Searching among crystals that contain indium for a given band gap

Among 10 crystals that contain indium, which reaches a band gap of 0.54 eV to within 0.08 eV? VASP calculations with rSCAN, one candidate at a time, will tell. Geometries come from an earlier relaxation with PBEsol. The candidates and their known mean atomic mass:

<table>
<tr><th>candidate</th><th>structure</th><th>mean atomic mass (u)</th></tr>
<tr><td>Al2InN3</td><td>P3m1</td><td>35.1</td></tr>
<tr><td>In10SbAs6P3</td><td>P1</td><td>90.6</td></tr>
<tr><td>LaGaInPd</td><td>Cmmm</td><td>107.5</td></tr>
<tr><td>In3Cu</td><td>R-3m</td><td>102.0</td></tr>
<tr><td>K4TaInCl12</td><td>R-3m</td><td>48.8</td></tr>
<tr><td>ScInN2</td><td>P4/mmm</td><td>46.9</td></tr>
<tr><td>Sc4InN5</td><td>I4/m</td><td>36.5</td></tr>
<tr><td>In5SbAs3P</td><td>P1</td><td>95.2</td></tr>
<tr><td>La2InSi2Pb</td><td>Imm2</td><td>109.3</td></tr>
<tr><td>ScGaInN3</td><td>Cm</td><td>45.3</td></tr>
</table>

The mean atomic mass serves as a guide here, since earlier results for crystals that contain indium show that a higher mean atomic mass mostly comes with a smaller band gap.

First run: In5SbAs3P, giving 0.20 eV. The result is below the target. We move to a lower mean atomic mass and take K4TaInCl12 (48.8 u), which gives 2.03 eV. The linear estimate is a mean atomic mass of about 86.6 u. Of the remaining candidates, In10SbAs6P3 comes closest with 90.6 u, and it gives 0.30 eV. Outcome after three runs: no hit. The expected range for the mean atomic mass is 48.8 u to 90.6 u, and no candidate left untried lies in it. The value for In10SbAs6P3 came closest, at 0.30 eV.